GaAgTeSe (Cc): setting the minimum direct gap by biaxial strain in the (001) plane

For GaAgTeSe (Cc), runs with GLLB-SC in GPAW search for the biaxial strain in the (001) plane that brings the minimum direct gap to 0.851 eV, within 0.006 eV. All crystal structures had been relaxed with PBEsol before these calculations. Sampling is restricted to -2.4, -1.2, 0, +1.2 and +2.4 %, with nothing in between.

With 0 % as the starting point, the value is 0.882 eV. Since the value is too high and a single run cannot tell the direction, -2.4 % is tried next, giving 0.954 eV.

From the last two results, a straight line suggests roughly +1.0 %. The nearest choice is +1.2 %, which gives 0.852 eV. This falls within the tolerance, so the search for 0.851 eV ends with three runs.

Each run named in the text is listed here, earliest first.

| strain (%) | minimum direct gap (eV) |
|---|---|
| 0 | 0.882 |
| -2.4 | 0.954 |
| 1.2 | 0.852 |